# Searching films that contain fluorine for a given ionisation energy

Which of 11 films that contain fluorine has an ionisation energy of 5.3 eV, to within 0.2 eV? The ionisation energy is calculated with PBE0@PBE in GPAW, one candidate at a time. The structures had been relaxed beforehand with PBE. Values of band gap for the candidates come from earlier calculations and are given below.

```
candidate        crystal structure                     film  band gap (eV)
Sr2NF(11-20)                  R-3m                    7.6 Å          2.096
YTeF(100)                   P4/nmm                   12.2 Å          2.383
YF3(010)                      Pnma                   10.4 Å         10.242
SrMgF4(010)                 Cmc2_1                    7.4 Å          9.208
Ca2BrF3(010)                     –   8 Å, Br at the surface          4.654
SrCa2Br2F4(110)                  –  10 Å, Br at the surface          6.213
NaYF4(11-20)                  R-3m                    5.9 Å          8.838
Ca2ClF3(010)                     –   8 Å, Cl at the surface          5.861
NaHClF(11-20)                  R3m                    4.1 Å          7.412
Ca2HF3(010)                      –    8 Å, H at the surface          5.465
CaCdF4(101)                 P4/mmm                    6.4 Å          7.128
```

For films that contain fluorine, earlier results link a larger band gap with a higher ionisation energy in most cases. That trend steers the choice of candidate.

The search starts with SrMgF4(010), whose ionisation energy comes out at 10.3 eV.

Too high. The next candidate should have a smaller band gap, so Ca2BrF3(010) (4.654 eV) is tried. It gives 7.2 eV.

Above the target, so the search moves to a smaller band gap. YTeF(100), with 2.383 eV, gives 5.3 eV.

The crystal matches the target of 5.3 eV, so no further crystals need checking.